The strain along [1-100] under uniaxial stress is varied for LiNbO3 (R3c). The aim is a mean nearest-neighbour distance of 1.9095 Å, with a tolerance of 0.0010 Å. The unnamed code computes each run with r2SCAN. We can run the calculation at -3, -2, -1 and 0 %, and at no other setting.

We start at 0 %. The result is 1.9127 Å. The value so far is too high. We know that stretching a crystal usually moves its atoms apart. The next setting is therefore −1 %. It gives 1.9076 Å. The target 1.9095 Å lies between the results for −1 % and 0 %. No setting exists between these two. Neither result is within the tolerance. The best available is −1 %, giving 1.9076 Å. A line through both results meets the target at roughly −0.6 %.